Goal: a volume per atom of 14.4 Å³ for Ni3Sn2S2 (R-3m), within 0.1 Å³, by tuning the pressure. Calculations: PBEsol in GPAW. Runs are possible at 0, 5, 10, 15 and 20 GPa and at no other setting.

At 5 GPa the result is 15.0 Å³. Result is too high. From physics, pressure lowers the volume per atom. Next I ran 10 GPa, and it gave 14.4 Å³. Good enough: the result is within tolerance, and I made two runs in total.